Which of the crystals that contain copper has the wanted density of states near the Fermi level

Which of 12 crystals that contain copper has a density of states near the Fermi level of 0.32 states/eV per atom, within 0.01 states/eV per atom? We calculate the density of states near the Fermi level one candidate at a time with rev-vdW-DF2 in Quantum ESPRESSO.

Earlier calculations give the volume per atom of each candidate. They are listed below.

```
candidate	structure	volume per atom (Å³)
Al2CuSnS5	P3m1	18.454
CuBr2	C2/m	24.675
HfCu2SnO4	Cm	13.648
Cu2GeSnO4	Cm	15.389
InCuBi	I4mm	22.757
InCuSi	I4mm	17.253
CuPbTeS	R3m	24.858
Al2CuGeSe5	P3m1	20.506
Cu2Au	CdI2 type	13.952
CuSnS2	P4mm	20.203
Cu2SnPbSe5	P3m1	22.360
CuTe	Pmmn	22.537
```

For crystals that contain copper, those with a larger volume per atom mostly have a higher density of states near the Fermi level. We use this to choose the next candidate. The first candidate is InCuBi. Its density of states near the Fermi level comes out as 0.42 states/eV per atom. Too high. Next is CuSnS2, whose volume per atom is smaller, at 20.203 Å³. The result is 0.35 states/eV per atom. A line through the last two points suggests a volume per atom of roughly 19.108 Å³. Among those left, Al2CuSnS5 is closest at 18.454 Å³ and gives 0.32 states/eV per atom. This crystal fits, and the search is done after three runs.